### Selecting from crystals of space group P3m1 by volume per atom

The task was to identify, among 10 crystals of space group P3m1, a crystal with a volume per atom of 25.18 Å³ ± 0.40 Å³. I calculated candidates one by one using PBE+D3(BJ) in VASP. I list the candidates with their mean atomic mass, which was available before the search.

```
candidate    mean atomic mass (u)
ZrHfNbS6                       62
VReSe2S2                       77
TaSnTe4                       135
VMo3Se3S5                      61
GaIn3Se4                       91
Hf3Ta2Se4S6                    94
TiTaSe2S2                      75
Pd3TeSe5                       94
Hf4Te3Se3S2                   116
Ga2Tl2SeS3                     90
```

To choose among the candidates, I rely on earlier results for crystals of space group P3m1, which show that those with a higher mean atomic mass mostly have a larger volume per atom.

Starting candidate: TiTaSe2S2, result 19.91 Å³. Since the value falls short of the target, I took Hf3Ta2Se4S6, whose mean atomic mass is higher at 94 u. The result was 21.28 Å³. The result is below the target. Next came Hf4Te3Se3S2, with a higher mean atomic mass of 116 u, which gave 25.24 Å³. That matches the target of 25.18 Å³ within the tolerance, so this is the crystal I was after.